# Tuning the mean nearest-neighbour distance of BaSrHf2O6 (P4/mmm) by changing the share of Hf replaced by Zr

In this example we wanted to know at which share of Hf replaced by Zr the mean nearest-neighbour distance of BaSrHf2O6 (P4/mmm) reached 2.2360 Å, within 0.0006 Å. We answered this with PBEsol calculations in Quantum ESPRESSO. We could only run calculations at 0, 25, 50, 75 and 100 %, so we limited the search to these settings.

As a starting point we chose 100 %. The result was 2.2416 Å. We had started at one end of the range, and the result there was already too high. Because no setting lay further out on that side, the search could only continue in the other direction. The next run used 75 % and returned 2.2360 Å. That result fell within the tolerance of the target, and we ended the search after two runs.